# Finding the biaxial strain in the (001) plane that gives InAgTeSe (I2_12_12_1) a chosen volume per atom

This search looks for the biaxial strain in the (001) plane at which the volume per atom of InAgTeSe (I2_12_12_1) equals 31.777 Å³, to within 0.030 Å³. All runs are done with PBE in VASP. The available settings are -2.4, -1.6, -0.8 and 0 %, and no others can be run.

The search starts at 0 %. The result is 31.930 Å³. So far the result is too high. It is known that stretching a crystal usually gives it more volume. This points to -0.8 % as the next setting, which gives 31.771 Å³.

This is within the tolerance, and the search ends after two runs. By interpolation, the setting for exactly 31.777 Å³ is about -0.770 %.